The search covers 11 crystals of the CsCl type, looking for one with a density of 3.8 g/cm³, within 0.3 g/cm³. Each candidate is calculated separately with PBE+D3(BJ) in VASP.

We already have the mean atomic mass of each crystal, as listed here.

| candidate | mean atomic mass (u) |
|---|---|
| BiI | 168 |
| CsCl | 84 |
| KBr | 60 |
| LiAu | 102 |
| CsBr | 106 |
| CsAu | 165 |
| BaZn | 101 |
| CsI | 130 |
| RbBr | 83 |
| LiIn | 61 |
| LuAg | 141 |

Among crystals of the CsCl type, a higher mean atomic mass has mostly gone with a higher density in earlier results, and the search uses this to pick candidates.

1. Calculated first, CsI yields a density of 4.5 g/cm³.
2. The result is too high. Aiming lower, we pick a candidate with a lower mean atomic mass, namely CsBr with 106 u, and obtain 4.4 g/cm³.
3. Since the result is too high, the search turns to BaZn, whose mean atomic mass is lower at 101 u. Its result is 5.2 g/cm³.
4. With BaZn, the result drifts away from the target instead of toward it, so factors besides mean atomic mass play a part. The search moves on. Since the result is too high, the search turns to CsCl, whose mean atomic mass is lower at 84 u. Its result is 4.0 g/cm³.

That is close enough to the target to end the search, after four runs, with this crystal.